**Finding the share of Zr replaced by Ta that gives ZrC (rock salt) a chosen density**

In this part I wanted to find out at which share of Zr replaced by Ta the density of ZrC (rock salt) reaches 13.325 g/cm³, within 0.400 g/cm³. To answer this I ran calculations with r2SCAN+D3(BJ)-ATM in the unnamed plane-wave code. My calculations are limited to the settings 0, 25, 50, 75 and 100 %.

I began with a run at 50 %, which gave 10.331 g/cm³.

Since the result was too low and a single run did not show the direction, I ran a second calculation at 0 %, which gave 6.601 g/cm³.

A straight line through the last two runs reaches the target at about 90 %. The nearest setting I could use was 100 %, and it gave 14.505 g/cm³.

A linear estimate from the last two runs put the target at about 85 %. I could not use that value exactly, so I ran 75 % instead and obtained 12.367 g/cm³.

My search ended without a suitable setting. The target of 13.325 g/cm³ falls between the results of 75 % and 100 %, and since these are neighbours, there is nothing in between to try. The closest result is 12.367 g/cm³, for 75 %. Interpolating linearly, I would expect the target at about 86 %.